**How to search crystals of space group I-4m2 for a target maximum zone-centre phonon frequency without LO shift**

Our goal is a crystal with a maximum zone-centre phonon frequency without LO shift of 805 cm⁻¹, within 20 cm⁻¹, chosen from 13 crystals of space group I-4m2. The calculations use PET-OMat-S in UPET, and we run them for one candidate at a time. Here are the candidates together with their mean nearest-neighbour distances, taken from earlier calculations.

\begin{tabular}{lr}
\hline
candidate & mean nearest-neighbour distance (Å) \\
\hline
TiCu2Ag & 2.7055 \\
NbGaCu4O8 & 1.9012 \\
Ti2V2CN & 1.9983 \\
CaMgTa2N4 & 2.2078 \\
CaFeCoP2 & 2.3716 \\
In5As4N & 2.5513 \\
Hg3TeS2 & 2.6620 \\
MgHg4S5 & 2.5588 \\
Al3Ga2SbAs4 & 2.5141 \\
TaGaCu4O8 & 1.8960 \\
Ni2PdPt & 2.6336 \\
SrMgTa2N4 & 2.1885 \\
SiGe4 & 2.4618 \\
\hline
\end{tabular}

Earlier calculations on crystals of space group I-4m2 show a trend that guides our choice: crystals of this kind with a larger mean nearest-neighbour distance mostly have a lower maximum zone-centre phonon frequency without LO shift. First we take CaFeCoP2, for which the maximum zone-centre phonon frequency without LO shift is 390 cm⁻¹. Too low. So the next pick has a smaller mean nearest-neighbour distance. TaGaCu4O8, with 1.8960 Å, gives 832 cm⁻¹. Joining the last two results with a straight line points to a mean nearest-neighbour distance near 1.9251 Å. We choose NbGaCu4O8, whose mean nearest-neighbour distance of 1.9012 Å is closest, and get 792 cm⁻¹. This falls within the tolerance, so the search is complete after three runs, and this crystal is our answer.